For TiSiC2 (P6_3mc), the strain along [0001] under uniaxial stress was sought at which the uniaxial stress equals 0.453 GPa to within 0.100 GPa, using MACE with MACE-MPA-0. Only the settings -1.6, -0.8, +0.8 and +1.6 % can be used for the runs.

An initial calculation at −0.8 % resulted in −0.373 GPa.

Because more stretching needs more tensile stress, a result that is too low indicates on which side the next setting lies. +0.8 % was therefore run, giving 0.481 GPa.

With this result inside the tolerance, the search was concluded after two runs.